# Searching crystals of space group P-6m2 for a chosen formation energy

The target is a formation energy of -1.35 eV/atom, within 0.04 eV/atom. The candidates are 8 crystals of space group P-6m2. One candidate at a time is calculated with PBEsol in the unnamed code.

Earlier calculations provide the mean nearest-neighbour distance for all candidates. The table gives them.

| candidate | mean nearest-neighbour distance (Å) |
|---|---|
| VMoN2 | 2.090 |
| Na3LiC2O6 | 1.674 |
| TaMoN2 | 2.191 |
| Al2AsP | 2.553 |
| InAu2Sn | 2.810 |
| NbMoN2 | 2.182 |
| WMoN2 | 2.161 |
| Ti3TaCN3 | 2.045 |

Among crystals of space group P-6m2, a larger mean nearest-neighbour distance mostly goes with a higher formation energy. This rule comes from earlier results. It is used to pick the next candidate.

First, Al2AsP is calculated. It gives -0.33 eV/atom.

This is above the target. The next candidate should have a smaller mean nearest-neighbour distance. The choice is Ti3TaCN3 (2.045 Å), which gives -1.34 eV/atom.

With this result the search is complete after two runs. This crystal is the answer.